One by one, 13 crystals that contain germanium are calculated with PBE in Quantum ESPRESSO, with the goal of finding a formation energy of −2.49 eV/atom within 0.09 eV/atom. Earlier calculations provide the volume per atom for all of the candidates, summarised in the table that follows.

| candidate | volume per atom (Å³) |
|---|---|
| SiGe3 (P-4m2) | 22.8 |
| Ge3Sn4 (C2/m) | 25.5 |
| HfGeO4 (I4_1md) | 11.3 |
| Si2Ge3Pb (C222) | 25.2 |
| HfSiGe3SnN8 (Pm) | 13.7 |
| GeBi2Te3Se (Imm2) | 34.4 |
| Ti3TaSi3Ge (Pm) | 15.3 |
| Si2GeSnO8 (P1) | 16.3 |
| SiGeN2O (Cc) | 13.2 |
| SiGe7 (P3m1) | 23.3 |
| SiGe2 (fluorite) | 20.0 |
| Pd2SiGe (Pmn2_1) | 15.8 |
| Ti2Ni2SiGe (P2_1/m) | 13.6 |

For crystals that contain germanium, earlier results indicate that the formation energy is mostly higher where the volume per atom is larger. This relation helps in choosing which candidate to try.

For SiGe3, the first candidate, the calculated formation energy is 0.02 eV/atom. As the value is too high, the next candidate should have a smaller volume per atom. For HfGeO4, with 11.3 Å³, the calculation gives −2.46 eV/atom. The search thus ends with this crystal, which matches the target of −2.49 eV/atom within the tolerance. In total it took two runs.